At which biaxial strain in the (001) plane does the band gap of In8As5P3 (Pm) come to 0.172 eV, within 0.010 eV? We answered this with r2SCAN calculations in VASP. Only -2, -1, 0, +1 and +2 % are available as settings for the runs.

At 0 %, the result is 0.375 eV.
Since the result is too high, we tried -1 % to see the trend. It gives 0.409 eV.
The step was in the wrong direction. A run at +2 %, on the other side, gives 0.179 eV.
This is within the tolerance, and the search ends.